The task is to find the biaxial strain in the (001) plane at which Fe4Ni3Pt (C2/m) has a density of 10.43 g/cm³, within 0.01 g/cm³. Calculations with SevenNet-0, run in SevenNet, provide the answer. The available runs cover 0, +0.5, +1 and +1.5 % and nothing in between.

At +1 %, the first calculation yields 10.40 g/cm³.

It is known that stretching a crystal usually lowers its density. With the current value too low, the search moves to 0 % and obtains 10.46 g/cm³.

Treating the change between the last two runs as linear, we expect the target near +0.50 %. The run at +0.5 %, the nearest available, gives 10.43 g/cm³.

The value meets the target of 10.43 g/cm³ within the tolerance. The search is complete after three runs.